Which biaxial strain in the (0001) plane gives GaIn3As4 (R3m) the wanted density

Here is how I found the biaxial strain in the (0001) plane at which GaIn3As4 (R3m) has a density of 5.436 g/cm³, to within 0.010 g/cm³. All runs were done with PBEsol in the unnamed plane-wave code. Bear in mind that the calculations can be set up at -0.8, 0, +0.8 and +1.6 % and at no other settings.

The first setting was 0 %, with a result of 5.525 g/cm³. Since the value was too high and stretching a crystal usually lowers its density, the sensible next step was +0.8 %. It gave 5.463 g/cm³. The value moved toward the target without reaching it, so the next run was at +1.6 %, further in the same direction, and came out at 5.403 g/cm³. The search ended without a match. The target of 5.436 g/cm³ lies between the results for the neighbouring settings +0.8 % and +1.6 %, but neither comes within the tolerance. +0.8 % is the closer one, giving 5.463 g/cm³. Interpolating linearly between the two, the target would be reached at about +1.16 %.